Search over pressure for a set minimum direct gap of LiZnPS4 (I-4)

The question is which pressure brings the minimum direct gap of LiZnPS4 (I-4) to 2.82 eV, within 0.01 eV. Calculations with PBEsol in GPAW 26.7.0 with local orbitals answer it. Runs are possible only at 0, 1.5, 3 and 4.5 GPa.

Starting at 0 GPa yields 2.99 eV.

The first setting lay at the edge of the range. The resulting value was too high. The search could only continue in one direction. It continued with 3 GPa. The value there is 2.88 eV.

The linear estimate from the last two runs is about 4.6 GPa. The closest setting on offer is 4.5 GPa. The result is 2.82 eV.

This matches the target within the tolerance. The search ends here.